### Finding the pressure that gives Sn2Pb2Se3S (I4/mmm) a chosen volume per atom

Suppose we want the volume per atom of Sn2Pb2Se3S (I4/mmm) to be 26.95 Å³, within 0.04 Å³. At which pressure does this happen? We find out through calculations with r2SCAN, run in VASP 6.6.1. Only 0, 0.5, 1, 1.5 and 2 GPa are available as settings for the runs, and any answer must be chosen from among them.

To get started, we calculate at 0 GPa and obtain 27.75 Å³.

With a value that is too high, we can use what physics tells us to pick the next setting. In this case pressure lowers the volume per atom, which points toward 0.5 GPa, and that setting gives 27.50 Å³.

If we draw a straight line through the two most recent results, it meets the target near 1.60 GPa. We therefore run at 1.5 GPa, the closest available setting, and get 27.03 Å³.

Since the direction was right but the distance too small, the next run is at 2 GPa, which yields 26.81 Å³.

Since 1.5 GPa and 2 GPa are neighbours and the target 26.95 Å³ lies between their results, there is nothing left to try, and neither result is close enough. The best we can offer is 1.5 GPa, with 27.03 Å³. A straight line through the two results reaches the target at roughly 1.68 GPa.

Before moving on, let us collect the runs we have just described in one table, keeping the order in which they were done.

```
pressure (GPa)  volume per atom (Å³)
0                              27.75
0.5                            27.50
1.5                            27.03
2                              26.81
```